**Density of PbS (rock salt) as a function of share of S replaced by Te**

Which share of S replaced by Te gives PbS (rock salt) a density of 7.88 g/cm³, within 0.03 g/cm³? Runs with PBEsol in VASP settle it. Runs are possible only at the following settings: 0, 25, 50, 75 and 100 %.

Starting at 50 % gives 8.00 g/cm³. That is too high, and one run does not show which way to go. A second run at 0 % gives 7.71 g/cm³. The last two results, joined by a straight line, hit the target at about 29 %. A run at 25 %, the nearest setting, gives 7.87 g/cm³. That result is close enough to 7.88 g/cm³. The search stops after three runs.